### Screening crystals that contain titanium for a desired mean nearest-neighbour distance

This section searches 11 crystals that contain titanium for one whose mean nearest-neighbour distance equals 2.152 Å, allowing a deviation of 0.030 Å. Each candidate is calculated separately in VASP with PBE.

The table below gives the mean atomic mass of the candidates, known before the search begins.

| candidate | structure | mean atomic mass (u) |
|---|---|---|
| TiAl3 | I4/mmm | 32 |
| Ti4Ni4PtSiGe2 | Pm | 66 |
| HfTiSi2N4O2 | P1 | 37 |
| TiRe2Mo | Heusler | 129 |
| Zr2TiAl | Heusler | 64 |
| TiAlCoW | Pmmm | 79 |
| TiSi5C6 | R3 | 22 |
| TiVMoN3 | P3m1 | 39 |
| ZrTiH2 | Pmm2 | 35 |
| La2MgTiO6 | P2_1/c | 45 |
| TiNi4W | F-43m | 78 |

In selecting candidates, use is made of the observation, based on earlier results for crystals that contain titanium, that a higher mean atomic mass is mostly associated with a larger mean nearest-neighbour distance.

The first candidate is Zr2TiAl, with a mean nearest-neighbour distance of 2.961 Å. The result is above the target, which points to a crystal with a lower mean atomic mass. For TiSi5C6, with a mean atomic mass of 22 u, the value obtained is 1.903 Å. Linear estimation from the two latest results indicates a mean atomic mass of about 32 u. Of those remaining, TiAl3 (32 u) is the nearest, and it gives 2.719 Å. None of the untried candidates has a mean atomic mass between 22 u and 32 u, which is the range that the results and the guiding rule indicate for the wanted crystal. The search is therefore closed without a result. The nearest value obtained was 1.903 Å, for TiSi5C6.